Our aim is a volume per atom of 18.12 Å³ for ZrNiSn (half-Heusler), within 0.05 Å³, by choosing the biaxial strain in the (001) plane. We find the right setting through PBEsol calculations done with VASP. The settings open to us are limited to -2, -1, 0, +1 and +2 %, so only these can be considered.

A first run at 0 % gives a value of 18.64 Å³. The result is too high. Physics helps with the next choice here: stretching a crystal usually gives it more volume. Following this, we move to -2 %, which gives 18.12 Å³. With this, the target of 18.12 Å³ is met within the tolerance, and we stop.